Which of the crystals that contain selenium meets a target band gap

One at a time, 11 crystals that contain selenium are calculated with HSE06 in VASP until one reaches a band gap of 2.4 eV, within 0.1 eV. The geometries used here were relaxed with r2SCAN in an earlier step. For guidance, the mean atomic mass of each candidate is given here.

| candidate | structure | mean atomic mass (u) |
|---|---|---|
| TeSe3 | R-3c | 91.13 |
| Cd5Te4Se | I4/mmm | 115.14 |
| Zn6SeS5 | P3m1 | 52.63 |
| SnSeS | Pc | 76.58 |
| AlSe | Pnnm | 52.98 |
| Hg5TeSe4 | I-4m2 | 144.64 |
| Li2In2SeS3 | C2 | 52.33 |
| Mg3Hg3Te5Se | P3m1 | 115.97 |
| MnGaSe2I | P2/m | 81.90 |
| Hg5Te4Se | I-4 | 159.23 |
| BeCdTeSe | Pmm2 | 82.00 |

In earlier results for crystals that contain selenium, those with a higher mean atomic mass mostly have a smaller band gap. The choice of candidate follows this trend.

For Hg5TeSe4, the first candidate, the band gap comes out as 0.0 eV. Too low, so the search moves to a lower mean atomic mass and takes SnSeS (76.58 u), which yields 2.4 eV. This crystal fits the target, and no further candidates are needed.